A series of PBE calculations with the unnamed plane-wave code was used to identify the biaxial strain in the (001) plane at which the density of InBSb2 (P-4m2) comes to 5.72 g/cm³, within 0.01 g/cm³. Calculations are available only at the following settings: -2, -1, 0, +1 and +2 %.

The first setting, 0 %, gives a value of 5.79 g/cm³. It is known that stretching a crystal usually lowers its density. As the value so far was too high, the search moved to +2 %, where the result was 5.66 g/cm³.

A straight line through the last two runs reaches the target at about +1.1 %. The nearest available setting, +1 %, gives 5.72 g/cm³. The tolerance is thus satisfied, and the search terminates after three runs.